## Selection by maximum zone-centre phonon frequency without LO shift among crystals of space group Fm-3m that contain nitrogen

The maximum zone-centre phonon frequency without LO shift of 11 crystals of space group Fm-3m that contain nitrogen is calculated one candidate at a time, with PET-OMat-S in UPET 0.3.1, until one comes within 10.00 cm⁻¹ of 562.20 cm⁻¹. Values of bulk modulus from earlier calculations are available for all candidates and are given below.

| candidate | bulk modulus (GPa) |
|---|---|
| AlFe6BiN2 | 89.38 |
| Sc6Cr2CN | 102.68 |
| Lu2Sc6CN | 77.72 |
| Y2Sc6CN | 71.19 |
| AlFe6SbN2 | 97.93 |
| Sc6Al2CN | 101.07 |
| Ca6SnBiN2 | 55.48 |
| Mn8N | 141.32 |
| Ca6BiSbN2 | 54.53 |
| Cu6Br3N | 54.60 |
| Ca6PbBiN2 | 52.59 |

The choice was guided by a trend found in earlier results for crystals of space group Fm-3m that contain nitrogen: where the bulk modulus is higher, the maximum zone-centre phonon frequency without LO shift is mostly higher as well.

1. For the first candidate, Ca6BiSbN2, the maximum zone-centre phonon frequency without LO shift comes out as 403.91 cm⁻¹.
2. Since the result is too low, AlFe6BiN2 is chosen next for its higher bulk modulus of 89.38 GPa. Its calculated value is 565.56 cm⁻¹.

As the result lies within the tolerance, the search ended with this crystal.